The question addressed here is what pressure gives BiSCl (Pnma) an effective electron mass of 0.77 mₑ, within 0.03 mₑ. It is answered by a sequence of PBE+D3(BJ) calculations in GPAW 26.7.0. Calculations are available only at the following settings: 0, 1.5, 3 and 6 GPa.

The first run, at 3 GPa, gives 1.05 mₑ. This is above the target. Since a single run does not show which direction to take, a second run is made at 6 GPa. It gives 1.41 mₑ. A straight line through the last two runs reaches the target at about 0.7 GPa. The nearest available setting is 0 GPa, which gives 0.79 mₑ. This lies within the tolerance around the target of 0.77 mₑ, and the search ends after three runs.